### Tuning the minimum direct gap of AlHO2 (single layer) by strain along the line at right angles to a shortest lattice vector under uniaxial stress

Target: minimum direct gap of AlHO2 (single layer) at 4.314 eV ± 0.006 eV. Variable: strain along the line at right angles to a shortest lattice vector under uniaxial stress. Method PBE, program VASP. Before the runs, all structures had been relaxed with PBEsol. Runs are available only at -1.2, 0, +1.2 and +2.4 %.

Run 1, at 0 %: 4.271 eV. Below target, direction unknown from one point. Second run at +1.2 % gives 4.303 eV. Continue further, to +2.4 %: 4.331 eV. Neither +1.2 % nor +2.4 % gives a value within tolerance, although the target of 4.314 eV lies between the two results and no setting exists between them. +1.2 % is nearer, at 4.303 eV. Interpolated setting for the target: about +1.7 %.

Table of runs, in the sequence in which they were carried out:

| strain (%) | minimum direct gap (eV) |
|---|---|
| 0 | 4.271 |
| 1.2 | 4.303 |
| 2.4 | 4.331 |